We require a crystal, from 11 crystals that contain carbon, whose mean nearest-neighbour distance is 1.879 Å (tolerance 0.009 Å). Each candidate is calculated in turn with UPET at the PET-OMat-S level.

Each candidate's mean atomic mass is known in advance, as shown here.

```
candidate,structure,mean atomic mass (u)
ZrTaCN,P4/mmm,75
Hf2Nb3C2N3,C2/m,70
Si3Sn2Pb2C3,R3m,77
Ti3NbC4,P-43m,36
TaV2C3,P-62c,53
HfNb2CN2,C2/m,67
Sc3FeC4,Immm,30
HfWC2,P-6m2,97
Cu3SeC,Amm2,56
Si5Ge4Pb3C4,Pm,69
Ta3P2C,R32,103
```

Among crystals that contain carbon, a higher mean atomic mass has generally gone with a larger mean nearest-neighbour distance in earlier results, and the search is steered accordingly.

We began with Si3Sn2Pb2C3, which gives 2.297 Å.

Since the value is too high, the search moves to a lower mean atomic mass and takes Sc3FeC4 (30 u), which yields 1.874 Å.

This crystal fits the target, and the search stops here.